Our task is to locate the pressure that brings the lattice parameter a of Si2C (P3m1) to 3.0239 Å, within 0.0020 Å, by means of PBEsol calculations in GPAW 26.7.0. The search is restricted to the settings at which runs can be performed, namely 0, 2, 4 and 6 GPa.

The calculation at 6 GPa, our starting point, gives 3.0110 Å.
We know from physics that pressure usually shortens the lattice parameters. With the present value too low, the appropriate next setting is 2 GPa, and the calculation there gives 3.0421 Å.
A linear estimate from the last two results places the target near 4.3 GPa. We therefore run at 4 GPa, the nearest setting available, and obtain 3.0245 Å.
This lies within the tolerance of the target, and the search ends here after three runs.

All of the runs described so far are summarised below in the order of their execution.

```
pressure (GPa)	a (Å)
6	3.0110
2	3.0421
4	3.0245
```